### Biaxial strain in the (001) plane and the in-plane stress of MgF2 (rutile)

Calculations with PBE in VASP were used to find at which biaxial strain in the (001) plane the in-plane stress of MgF2 (rutile) came to -3.578 GPa, within 0.400 GPa. No runs were possible at settings other than -2, -1, +1 and +2 %.

The starting point was +1 %, where the value came out as 1.694 GPa. The last value was too high. The next setting, -2 %, was taken from the side indicated by the fact that more stretching needs more tensile stress, and the run gave -3.774 GPa. Since this lay within the tolerance, the search was complete.